Runs with PBE in VASP determine at which pressure the effective hole mass of ScNbO4 (P-4m2) comes to 1.432 mₑ, within 0.007 mₑ. Runs can be made at 0, 2, 4 and 6 GPa and at no other settings.

The first run, at 4 GPa, gives 1.309 mₑ. Too low, and the direction is not yet known. A probe at 6 GPa gives 1.283 mₑ. The result moved away from the target, so the next run is at 2 GPa, on the other side, giving 1.366 mₑ. A straight line through the two latest results meets the target near -1.2 GPa, so 0 GPa is run next. It gives 1.429 mₑ. This satisfies the target within tolerance, and the search ends.

The table lists every run above in the order carried out.

<table>
<tr><th>pressure (GPa)</th><th>hole mass (mₑ)</th></tr>
<tr><td>4</td><td>1.309</td></tr>
<tr><td>6</td><td>1.283</td></tr>
<tr><td>2</td><td>1.366</td></tr>
<tr><td>0</td><td>1.429</td></tr>
</table>